### Finding the biaxial strain in the (001) plane that gives La4S5O (Cm) a chosen band gap

The goal here is to find the biaxial strain in the (001) plane at which La4S5O (Cm) has a band gap of 2.10 eV, within 0.01 eV. We answer this with PBE, using CP2K 2026.2. You may choose only among -3.6, -2.4, -1.2 and 0 %, since no other settings can be run.

A first calculation at 0 % yields 2.15 eV.

The first run was made at an extreme setting, and the result was above the target. This leaves settings on one side only. We therefore try -1.2 % next and obtain 2.10 eV.

With this result close enough to 2.10 eV, the search ends after two runs.